We want to find the biaxial strain in the (0001) plane at which the volume per atom of GaInSb2 (R3m) reaches 32.2 Å³, within 0.1 Å³. To answer this, we run calculations with PET-OMat-S in UPET 0.3.1. Our runs are limited to the settings -2.25, -1.5, -0.75 and 0 %.

We begin with a run at 0 %, which gives 33.3 Å³.

The current value is too high, and stretching a crystal usually gives it more volume. The next setting is therefore -1.5 %. It returns 32.6 Å³.

We fit a straight line to the last two runs and find the target at roughly -2.36 %. Running at -2.25 %, the nearest available setting, gives 32.2 Å³.

This meets the target of 32.2 Å³ within the tolerance, and the search finishes after three runs.